The question is at which biaxial strain in the (001) plane the mean nearest-neighbour distance of AlN (zinc blende) reaches 1.8754 Å, within 0.0009 Å. Calculations with PET-OMAD-S+D3(BJ) in UPET 0.3.1 are used to answer it. Only the settings -1.6, -0.8, 0, +0.8 and +1.6 % were available for the calculations.

The first run, at 0 %, gave 1.8850 Å. The present result is too high, and because stretching a crystal usually moves its atoms apart, the appropriate side of the range is clear. The next run, at -1.6 %, returned 1.8758 Å. The target is thus met within the tolerance, and the search concludes.